Biaxial strain in the (100) plane needed for a given density in AsOF (Cc)

Target for AsOF (Cc): density of 3.431 g/cm³, tolerance 0.010 g/cm³. The setting varied is biaxial strain in the (100) plane. Calculations use PET-OMat-S+D3(BJ) in UPET. The grid of settings is fixed at 0, +1, +2 and +3 %, so every run has to use one of these.

Starting at 0 %: 3.623 g/cm³. Current result: too high. Because stretching a crystal usually lowers its density, +2 % is the setting to try next. The run gives 3.495 g/cm³. Drawing a line through the last two results gives about +3.0 %. At +3 % the result is 3.430 g/cm³. That meets the target of 3.431 g/cm³ within tolerance. Search closed after three runs.

Runs so far, in the order they were carried out:

| strain (%) | density (g/cm³) |
|---|---|
| 0 | 3.623 |
| 2 | 3.495 |
| 3 | 3.430 |